**Searching among crystals that contain arsenic for a wanted band gap**

We search among 12 crystals that contain arsenic for one whose band gap equals 2.425 eV to within 0.100 eV. Each candidate is calculated in turn, using HSE06 in the unnamed code. The structures used here were not relaxed with the same method but had been relaxed beforehand with PBE. Below, the candidates are listed together with their mean atomic mass, which is already known.

```
candidate    structure  mean atomic mass (u)
Tl3AsSeS2           Cm                 118.7
Ga6SbAs3P2          Cm                  68.9
Ba2Al4AsP3        P2_1                  55.0
KNaTaAsO6        F-43m                  41.4
Al2SbAs           P3m1                  62.7
CsMnAs2Te7          C2                 111.9
Al6As5P           P31m                  47.3
Ga3As2P           P3m1                  65.0
GaInSbAs3         P3m1                  88.5
Al2Ga3Sb4As        R3m                  82.5
AlGa4Sb3AsP         P1                  77.7
AlGa4Sb3AsP         Cm                  77.7
```

In earlier results for crystals that contain arsenic, a higher mean atomic mass has mostly been accompanied by a smaller band gap. We use this trend to decide which of the candidates to examine.

1. Taking Al2Ga3Sb4As first, we obtain 0.000 eV.
2. The result falls short of the target. We therefore choose KNaTaAsO6, with its lower mean atomic mass of 41.4 u, and the calculation gives 3.650 eV.
3. From the last two points, a straight line reaches the target at a mean atomic mass of about 55.2 u. We therefore calculate Ba2Al4AsP3, whose mean atomic mass of 55.0 u is closest, and obtain 1.550 eV.
4. If the last two results are joined by a straight line, the target falls at a mean atomic mass of about 49.3 u. The nearest candidate still available is Al6As5P, at 47.3 u, with a result of 2.436 eV.

Because this result meets the target of 2.425 eV within the tolerance, this crystal is the one the search was after.